**Searching crystals of space group Pmmm that contain boron for a given density**

Which of these 12 crystals of space group Pmmm that contain boron has a density of 1.88 g/cm³, within 0.10 g/cm³? We find out by calculating one candidate after another with PBE in the unnamed code.

The table lists the known mean atomic mass of each candidate.

```
candidate,mean atomic mass (u)
BN,12.4
GeB2C3,21.7
CaB6,15.0
BAs2,53.6
B,10.8
Hf2Al3B,74.8
PbB4,50.1
BAs,42.9
ZrB2,37.6
CsB5,31.2
Nb3CdB,80.4
Si2B3,17.7
```

Earlier results on crystals of space group Pmmm that contain boron link the two properties. Where the mean atomic mass is higher, the density is mostly higher as well, and this guides which candidate to try.

1. The first crystal calculated is GeB2C3. Result: 2.15 g/cm³.
2. Since that is too high, we pick a crystal with a lower mean atomic mass, namely Si2B3 at 17.7 u. It gives 1.92 g/cm³.

This is the crystal that was sought, with a value matching 1.88 g/cm³.